Using the unnamed code with PBE0, we search for the pressure at which the minimum direct gap of Sc2SeS2 (I-4m2) equals 2.005 eV to within 0.010 eV. Before these calculations, the structures were relaxed with a different method, LDA. For this question, results are available only for 0, 1.5, 3 and 6 GPa.

Our starting point is 0 GPa. There the result is 2.078 eV. Too high at the first, end-of-range setting. That leaves settings on one side only. The next, 3 GPa, gives 1.939 eV. A straight line through the last two runs reaches the target at about 1.6 GPa. The nearest setting available is 1.5 GPa, which gives 2.009 eV. Since this falls within the tolerance, the search ends after three runs.